Search among crystals of four elements for a given elastic constant C13

Which of 11 crystals of four elements has an elastic constant C13 of 118.9 GPa, within 5.0 GPa? Runs with PET-OMAD-S in UPET test one candidate at a time. The candidates and their volume per atom, as known from earlier calculations, are as follows.

| candidate | volume per atom (Å³) |
|---|---|
| Ga2In3Sb3As2 (R3m) | 29.77 |
| AlIn4BP6 (P3m1) | 22.23 |
| Al2BSb2As (P3m1) | 23.15 |
| Cu4Ag2AuSn (P3m1) | 15.30 |
| Zr5HfCN5 (P3m1) | 11.87 |
| ZnGa4As4S (R3m) | 22.08 |
| Ta2Nb2BC (P-3m1) | 14.07 |
| HgSnAsN (R3m) | 21.20 |
| Zn3Be2Te3Se2 (R3m) | 23.43 |
| Ti2Al2RhRu3 (P4/mmm) | 13.71 |
| TaNb2V2N5 (R3m) | 9.73 |

For crystals of four elements, earlier results link volume per atom and elastic constant C13. A larger volume per atom mostly comes with a lower elastic constant C13. The choice below follows this. First candidate: Zr5HfCN5. Its elastic constant C13 comes out at 165.1 GPa. This is too high. The next choice is Cu4Ag2AuSn, whose volume per atom is larger, at 15.30 Å³. It gives 87.7 GPa. A straight line through the last two results puts the target at a volume per atom of about 13.92 Å³. Closest among those left is Ta2Nb2BC (14.07 Å³), which gives 119.3 GPa. It meets the target of 118.9 GPa within the tolerance. The search stops after three runs.